Our question concerns Ru (hcp): which pressure yields a c-axis thermal expansion coefficient at 300 K of 8.95 ×10⁻⁶/K within 0.08 ×10⁻⁶/K? We proceed by running PET-OMAD-S calculations in UPET 0.3.1. Calculations are available only at 0, 3, 6 and 9 GPa, so the answer has to be one of these settings.

A first calculation at 0 GPa yields 9.45 ×10⁻⁶/K. Starting from the end of the range gave a value that was too high. That leaves settings on one side only. With 3 GPa the result is 8.95 ×10⁻⁶/K. That is close enough to 8.95 ×10⁻⁶/K, and the search stops after two runs.